# Finding the share of Sc replaced by Lu that gives GdScO3 (Pnma) a target formation energy

At which share of Sc replaced by Lu does the formation energy of GdScO3 (Pnma) come to -3.5154 eV/atom, within 0.0010 eV/atom? We answer this with calculations using SevenNet-l3i5 in SevenNet 0.13.0. The setup permits runs at 0, 25, 50, 75 and 100 %. No intermediate or further settings enter the calculation.

Starting at 0 %, we find -3.5116 eV/atom.

The value from the first run is too high. That run used an extreme setting, so the search moves to the one side left open and tries 50 %. The result is -3.5212 eV/atom.

From a linear estimate through the last two points, the target lies at about 20 %. At the nearest setting, 25 %, we find -3.5149 eV/atom.

This is close enough to the target of -3.5154 eV/atom, and the protocol ends after three runs.